Which of 10 crystals of space group P4/mmm has a Debye temperature of 325.09 K, within 9.00 K? The Debye temperature is calculated with PET-OMAD-S in UPET 0.3.1, one candidate at a time. The volume per atom of each candidate is known from earlier calculations and is listed below.

| candidate | volume per atom (Å³) |
|---|---|
| CaPbSe2 | 27.1 |
| RbKF2 | 20.6 |
| NbW3 | 16.1 |
| GeSnS2 | 21.4 |
| TiVC2 | 9.3 |
| MgZnSe2 | 19.3 |
| TaCo2Ir | 12.7 |
| GeSnSe2 | 23.9 |
| Mg2AgAu | 17.4 |
| GeSnTe2 | 28.3 |

For crystals of space group P4/mmm, earlier results link a larger volume per atom to a lower Debye temperature in most cases. The choice of the next candidate follows this trend.

1. The search starts with TaCo2Ir, which gives 446.98 K.
2. Since the value lies above the target, NbW3 is chosen next for its larger volume per atom of 16.1 Å³. It yields 320.85 K.

This is the crystal that was looked for, and the search stops here.